Among 9 crystals that contain tantalum, one is to be found whose density of states near the Fermi level equals 0.28 states/eV per atom within a tolerance of 0.01 states/eV per atom. The candidates are calculated one after another, with HSEsol in the unnamed plane-wave code.

Earlier calculations give the volume per atom of the candidates, which is tabulated below.

```
candidate          volume per atom (Å³)
TaW2CN2 (Cm)                      10.16
Ta2C (R-3m)                       13.63
HfTaWC3 (Imm2)                    10.93
TaS (NiAs type)                   14.81
HfTa2NbN4 (Pmm2)                  10.76
HfTaVC3 (Imm2)                    10.57
Ta6AlNi (Pm-3)                    16.44
Ta2NbRuN4 (Pmm2)                  10.43
TaNb4C2N3 (P-6m2)                 10.75
```

Among crystals that contain tantalum, a larger volume per atom has mostly been found to go with a higher density of states near the Fermi level. The choice of candidates is guided accordingly. A first calculation is made for TaW2CN2, giving 0.26 states/eV per atom. As the result is too low, Ta2NbRuN4 is taken next, its volume per atom of 10.43 Å³ being larger. The calculation gives 0.24 states/eV per atom. The outcome for Ta2NbRuN4 moves away from the target, so the volume per atom is seen to be an imperfect guide. The search is continued with the remaining candidates. A value below the target calls for a crystal with a larger volume per atom. The choice falls on HfTa2NbN4 (10.76 Å³), which yields 0.34 states/eV per atom. The value lies above the target. A candidate with a smaller volume per atom is therefore needed, and HfTaVC3, with 10.57 Å³, is calculated, giving 0.29 states/eV per atom. The crystal sought has thus been found, after four runs.